VASP 6.6.1 calculations with PBEsol guide the search. The target is a volume per atom of 19.717 Å³ for CuSbS2 (Pnma), within 0.070 Å³. We vary the biaxial strain in the (100) plane. The runs exist for -2.4, -1.2, 0, +1.2 and +2.4 %, and for no other settings.

The first run, at 0 %, gives 19.997 Å³.
Here stretching a crystal usually gives it more volume. Our result is too high, so -2.4 % is the sensible next step. It yields 19.373 Å³.
Fit a straight line to the last two points. It predicts the target at about -1.1 %. At -1.2 %, the nearest setting, we obtain 19.678 Å³.
This is close enough. We end the search here.

The table below gives the runs in the sequence they were made.

```
strain (%)  volume per atom (Å³)
0                         19.997
-2.4                      19.373
-1.2                      19.678
```